We want the strain along [110] under uniaxial stress at which Pt2Si (I4/mmm) has a density of states near the Fermi level of 0.240 states/eV per atom. A deviation of up to 0.002 states/eV per atom is acceptable. The calculations use LDA in GPAW. The geometries come from an earlier relaxation with r2SCAN. Runs are available only at -2, -1, 0, +1 and +2 %.

At 0 %, the first run yields 0.252 states/eV per atom. We are above the target. To learn the direction, a second run is needed. At +1 % it gives 0.270 states/eV per atom.

By a linear estimate, the target lies at about -0.7 %. The nearest setting available is -1 %, which yields 0.244 states/eV per atom. The last step went the right way but not far enough. So the next run is at -2 %, further on. It gives 0.240 states/eV per atom. The target was 0.240 states/eV per atom. This result lies within the tolerance, so we stop after four runs.